Using HSE06 in Quantum ESPRESSO, we searched for the strain along [1-100] under uniaxial stress at which the band gap of WSi2 (P6_222) equalled 0.45 eV within 0.01 eV. We took the crystal structures as previously relaxed with r2SCAN. Calculations were limited to the settings -1.6, -0.8, 0, +0.8 and +1.6 %.

A first run was made at 0 %. It gave 0.41 eV. The value was too low. Since one run could not tell us the direction, we tried +0.8 % next and obtained 0.39 eV. A straight line through the last two runs reached the target at about −1.60 %. The nearest available setting was −1.6 %, which gave 0.45 eV. This was within the tolerance of the target, and the search ended after three runs.